Dependence of the minimum direct gap of SiGe (P-6m2) on biaxial strain in the (10-10) plane

This section determines the biaxial strain in the (10-10) plane at which the minimum direct gap of SiGe (P-6m2) equals 0.64 eV to within 0.01 eV, using r2SCAN calculations in GPAW. Calculations can be carried out only at -1.5, -1, -0.5 and 0 %.

The search begins at 0 %, where the value is 0.79 eV. The search began at an extreme of the available settings. The value obtained there was too high, which leaves only settings on one side. Of these, −1 % is taken next and gives 0.70 eV. A straight line through the last two runs reaches the target at about −1.67 %. The nearest available setting, −1.5 %, gives 0.64 eV. With this result inside the tolerance, the search ends.

All runs discussed in this section are summarised in the table below, in the order of execution.

<table>
<tr><th>strain (%)</th><th>minimum direct gap (eV)</th></tr>
<tr><td>0</td><td>0.79</td></tr>
<tr><td>−1</td><td>0.70</td></tr>
<tr><td>−1.5</td><td>0.64</td></tr>
</table>